A crystal with the wanted linear thermal expansion coefficient at 300 K among crystals that contain strontium

Goal: find a crystal among 15 crystals that contain strontium with a linear thermal expansion coefficient at 300 K of 9.5 ×10⁻⁶/K ± 0.5 ×10⁻⁶/K. Each candidate gets its own PET-OMAD-S run in UPET. Earlier calculations give the shear modulus of every candidate, listed below.

```
candidate          shear modulus (GPa)
SrCaCd4P4 (C2/m)                 34.41
SrAl2H2 (P-3m1)                  34.72
SrCuP (P6_3/mmc)                 48.19
SrCa3Br2N2 (Pm)                  35.70
SrMg2As2 (P-3m1)                 35.38
Sr2Ge (Pnma)                     21.03
BaSr3S4 (Pm-3m)                  29.65
Sr2CuO3 (Immm)                   57.19
SrCaRu4P4 (Cmmm)                 64.48
Sr2FeH6 (Fm-3m)                  31.24
SrBr2 (fluorite)                 10.81
SrO (rock salt)                  55.85
SrSi (Cmcm)                      28.16
SrAg2Si2 (I4/mmm)                44.45
Sr2CaBi2 (P-3m1)                 12.76
```

Earlier results for crystals that contain strontium show that those with a higher shear modulus mostly have a smaller linear thermal expansion coefficient at 300 K. That guides which candidate to try. The first run is for Sr2Ge: 17.9 ×10⁻⁶/K. Too high. Going to a higher shear modulus, I picked SrCuP (48.19 GPa), which gives 9.9 ×10⁻⁶/K. This result fits, so this crystal is the answer and the search ends.